# Finding the biaxial strain in the (001) plane that gives Mn4Cu4As3P (Amm2) the right density

The question is which biaxial strain in the (001) plane gives Mn4Cu4As3P (Amm2) a density of 7.67 g/cm³, within a tolerance of 0.02 g/cm³. Each step is a calculation with PBEsol, carried out in VASP. Runs are available at -2, -1, 0, +1 and +2 % and at no other settings.

The search begins at −1 %, where the result is 8.00 g/cm³. So far the result is too high. Physics offers a guide here: stretching a crystal usually lowers its density. Following that hint, the next run uses 0 % and yields 7.87 g/cm³.

A straight line through the last two runs reaches the target at about +1.5 %. The nearest available setting is +2 %, which gives 7.66 g/cm³. That falls inside the tolerance, which brings the search to a close.